We determine the biaxial strain in the (100) plane for which the density of Ti2Mo2CN (Imm2) comes to 7.133 g/cm³, within 0.020 g/cm³, by a sequence of calculations with PET-MAD-S 1.6 in UPET. At settings other than -4.5, -3, -1.5 and 0 %, no runs could be done.

A first run is made at -4.5 %. It gives 7.448 g/cm³. The current result is too high, and stretching a crystal usually lowers its density. This fixes the side on which the next setting is chosen. At -1.5 % the calculation gives 7.138 g/cm³. This result is close enough to the target of 7.133 g/cm³, so the search stops here, after two runs in total.